We require the pressure that brings the volume per atom of Hf2SnPbO6 (P4/mmm) to 13.55 Å³ (tolerance 0.03 Å³). Runs were made with VASP 6.6.1 at the PBEsol level. Only the settings 0, 3, 6 and 9 GPa are available for calculation.

The initial run was made at 0 GPa and gave 13.79 Å³.

Because pressure lowers the volume per atom, a value that is too high points towards 3 GPa. That setting is run next and yields 13.57 Å³. The value falls within tolerance, which concludes the search after two runs.